# Finding the pressure that gives NaCNO (R3m) a target band gap

The task is to find the pressure at which NaCNO (R3m) has a band gap of 6.042 eV, to within 0.010 eV. The calculations use HSE06@PBE in GPAW. Keep in mind that the structures were not relaxed with the same method: the relaxation was done with PBEsol. Keep in mind that runs are possible only at 0, 4, 8 and 12 GPa.

At 0 GPa, the starting point, the result is 5.884 eV. The first run used a setting at one end of the range, and its value came out too low. That leaves only settings on one side, so the next run uses 8 GPa, which gives 6.127 eV. From the last two runs, a straight line suggests 5.2 GPa. We take the nearest available setting, 4 GPa, and obtain 6.044 eV. With this, we are within the tolerance of the target, and no further runs are needed.